# Biaxial strain in the (001) plane as a control parameter for the band gap of Cs4Br3Cl (Cmmm)

Aim of this experiment: find the biaxial strain in the (001) plane that brings the band gap of Cs4Br3Cl (Cmmm) to 5.552 eV (tolerance 0.005 eV). Method: HSE06@PBE, as implemented in GPAW 26.7.0. We took the crystal structures from an earlier relaxation with PBE. The runs can only be carried out at the following settings: -1.5, -1, -0.5 and 0 %.

The first run, at 0 %, gives 5.455 eV. The first run used a setting at one end of the available range, and its result came out too low. Only settings on one side are left to try, so the next run uses −0.5 %. It gives 5.505 eV. The last two runs, joined by a straight line, point to roughly −0.97 %. At −1 %, the nearest setting available, the result is 5.532 eV. A straight line through the last two runs reaches the target at about −1.37 %. The nearest available setting is −1.5 %, which gives 5.553 eV. The result is within the tolerance, which completes the search. In total we made four runs.